Which biaxial strain in the (0001) plane brings the density of GaIn2BiP2 (P3m1) to a set value

The task is to find the biaxial strain in the (0001) plane at which the density of GaIn2BiP2 (P3m1) reaches 6.07 g/cm³, within 0.01 g/cm³. We answer it with LDA calculations in CP2K. Here the available settings are -1.5, -1, -0.5 and 0 %, and results exist for no others.

The first run, at -1 %, gives 6.02 g/cm³.

The result up to now is too low. It is known that stretching a crystal usually lowers its density, so the setting should be changed in that sense, and we therefore try -1.5 %, obtaining 6.06 g/cm³.

This is within the tolerance, so the search ends here after two runs.